The task is to find the strain along [100] under uniaxial stress giving Zn2CdSe2S (Cm) a transverse strain of 0.18 %, to within 0.03 %. Runs are done with PBEsol in SIESTA. Only the settings -1, -0.5, +0.5 and +1 % are available for runs.

The first result, at +0.5 %, is -0.15 %. The value so far is too low. Since a crystal that is stretched in one direction usually shrinks across it, the next run used -1 %, which gave 0.32 %. By a straight line through the last two points, the target lies near -0.55 %. At -0.5 %, the closest available, the result is 0.16 %. The result meets the target of 0.18 % within tolerance, and the search is complete.